For BaO (rock salt), the lattice parameter a is to reach 4.74 Å, within 0.04 Å. The share of Ba replaced by Cd needed for this is found with MACE-MPA-0 calculations in MACE. Values can be obtained at 0, 25, 50, 75 and 100 %, but not in between.

The first setting is 75 %. It gives 5.02 Å. The result is too high, but one run cannot show which way to move. A second run at 50 % gives 5.24 Å. The direction was wrong. The next run is therefore at 100 %. It gives 4.77 Å. That is within the tolerance, so no further run is needed.